## Hf2Ge (I4/mcm): reaching a target volume per atom by varying the share of Ge replaced by Al

Using UPET with PET-OMat-S, we search for the share of Ge replaced by Al at which the volume per atom of Hf2Ge (I4/mcm) equals 19.410 Å³ to within 0.050 Å³. We are restricted here to a fixed set of settings, namely 0, 25, 50, 75 and 100 %.

We start with 100 % and obtain 20.372 Å³. Too high at the first, end-of-range setting. That leaves settings on one side only. The next, 50 %, gives 19.798 Å³.

If we draw a straight line through the last two results, it meets the target near 16 %. We therefore run at 25 %, the closest available setting, and obtain 19.617 Å³. That step helped, though not enough, so we continue to 0 %. The result there is 19.429 Å³. This is within the tolerance, so the search ends here.

All runs described above are summarised in the next table, in the order in which they were made.

| share replaced (%) | volume per atom (Å³) |
|---|---|
| 100 | 20.372 |
| 50 | 19.798 |
| 25 | 19.617 |
| 0 | 19.429 |